Target: a c-axis Drude plasma energy of 5.760 eV ± 0.020 eV for PdTe2 (CdI2 type). Parameter varied: pressure. Method: PBEsol, GPAW. Calculations can be carried out at the following settings only: 0, 1, 2 and 3 GPa.

At 0 GPa the first result is 5.417 eV. Since the result at the extreme setting was already too low, the search continues on the one remaining side with 1 GPa, which gives 5.584 eV. Estimate (straight line through the last two runs): about 2.1 GPa. Next run at 2 GPa, nearest available. Result: 5.748 eV. With this result inside the tolerance, the search is concluded.